Target: a mean nearest-neighbour distance of 2.032 Å for CaGaN (P4/nmm), within 0.001 Å. Parameter: biaxial strain in the (001) plane. Method: PET-OMAD-S in UPET 0.3.1. Permitted settings for the runs: -1.6, -0.8, 0, +0.8 and +1.6 %.

The search starts at 0 %, with a result of 2.027 Å. The value lies below the target. To fix the direction, a further run at -1.6 % is made. It gives 2.036 Å. A linear estimate from the last two points puts the target near -0.89 %. The run at -0.8 %, the closest available setting, gives 2.031 Å. This is within the tolerance, and the search ends.